The task is to find, among 12 crystals of space group P2_1/c, one with a longitudinal speed of sound of 2.2 km/s, give or take 0.2 km/s. Each candidate is calculated in turn with PBEsol in VASP 6.6.1.

Previous work has computed the volume per atom for each candidate. The table collects these values.

```
candidate	volume per atom (Å³)
LiCdN	13.351
PdPtSe2S2	20.909
SrMgO4	11.900
TiO2	9.560
ZnCdSe4	22.072
BaZrAl2O6	13.590
KAgO2	15.036
RuP4	15.181
PdPtTe4	23.779
ZrO2	11.646
RbTlBr4	36.443
LiZnN	11.048
```

The choice of candidates draws on a trend seen in crystals of space group P2_1/c. There, a larger volume per atom mostly goes with a lower longitudinal speed of sound.

The first calculation is for ZrO2. It yields 7.2 km/s.

This is above the target. A candidate with a larger volume per atom should help, and RbTlBr4 has one, at 36.443 Å³. Its result is 2.1 km/s.

This crystal matches 2.2 km/s closely enough. The search is over.